# Which of the crystals of 5 elements has the wanted band gap

We searched 11 crystals of 5 elements for one with a band gap of 4.54 eV, within 0.20 eV, computing the band gap of each candidate in turn with r2SCAN in VASP. We took structures that had already been relaxed with LDA. For each candidate the mean atomic mass was known beforehand, as the table shows.

```
candidate	mean atomic mass (u)
Hf2TaNbCN3 (P4mm)	85.61
LaScAlInO6 (R3)	42.17
ZrHf3Te2S2O4 (P1)	84.17
Na4Ag4TeSe2S (I4mm)	70.09
Hf4TiSi2SnO16 (P-4m2)	49.70
FeCoPdPtB4 (Pm)	57.44
BaZrSnPbO6 (Pmm2)	65.05
ZrTiPb2S2O4 (I4mm)	68.16
Al2In8Sb3AsP6 (Pm)	79.93
CdHg3Pb2Se3S3 (P31m)	121.81
ZrHfTeSO2 (P2_1)	76.90
```

Since crystals of 5 elements with a higher mean atomic mass have mostly shown a smaller band gap in earlier results, the candidates are chosen with this in mind. For Na4Ag4TeSe2S, the first candidate, the band gap is 0.77 eV. This is too low, so we turned to a crystal with a lower mean atomic mass: Hf4TiSi2SnO16, whose mean atomic mass is 49.70 u, gives 4.49 eV. That is close enough to the target, 4.54 eV, and the search ends with this crystal after two runs.